We look for the biaxial strain in the (111) plane at which ZrCu (CsCl type) has a strain normal to the plane of 3.469 %, within 0.300 %, using SevenNet-0 in SevenNet. The set of possible settings is limited to -3, -1.5, +1.5 and +3 %.

The first run, at -1.5 %, gives 1.753 %.
Our value is too low. It is known that a crystal that is stretched in a plane usually gets thinner across it. Following that, we try -3 % and obtain 3.599 %.
That is close enough to the target of 3.469 %, and the search stops.